# Choosing among crystals of space group Cm by their formation energies

The task is to find, among 11 crystals of space group Cm, one whose formation energy is -0.6090 eV/atom to within 0.0600 eV/atom. Each candidate is calculated separately with rev-vdW-DF2 in VASP.

The table below lists the volume per atom of every candidate, taken from earlier calculations.

| candidate | volume per atom (Å³) |
|---|---|
| MgSn3O4 | 15.90 |
| NbW3S8 | 18.04 |
| Sb4Te4SeS | 30.11 |
| Hf4Se3S5 | 23.15 |
| VMo3Te4Se4 | 22.66 |
| InB5N6 | 8.86 |
| GeSn2Se3S3 | 23.51 |
| Al3B3AsN5 | 12.54 |
| Al2GaSb3As4P2 | 24.35 |
| Zn7GeO8 | 10.78 |
| Zn3GeO4 | 13.10 |

Earlier results for crystals of space group Cm show that those with a larger volume per atom mostly have a higher formation energy. This guides the choice.

1. For the first candidate, Sb4Te4SeS, the calculation gives -0.1687 eV/atom.
2. The value exceeds the target, which points to a crystal with a smaller volume per atom. GeSn2Se3S3 has 23.51 Å³, and its calculation gives -0.3316 eV/atom.
3. A straight line through the last two results puts the target at a volume per atom of about 12.27 Å³. Among the remaining candidates, Al3B3AsN5 comes nearest, with 12.54 Å³, and gives -0.6136 eV/atom.

Its value matches the target of -0.6090 eV/atom within the tolerance, and the search stops after three runs.